At what number of layers is the work function of NbSe2 (P6_3/mmc) 5.594 eV, to within 0.004 eV? We find out with PBE+D3(BJ) calculations in GPAW. Runs are possible only at 1, 2, 3 and 4 layers.

A run at 1 layer opens the search with 5.505 eV. The opening run takes an extreme setting. Its value comes out too low, so only the settings on one side stay in play. Next is 2 layers, which gives 5.564 eV. The last step went the right way but not far enough, so the next run goes on to 3 layers. It gives 5.585 eV. The direction is right, but the step is too short. At 4 layers, the value becomes 5.596 eV. This meets the target of 5.594 eV within the tolerance, and the search stops.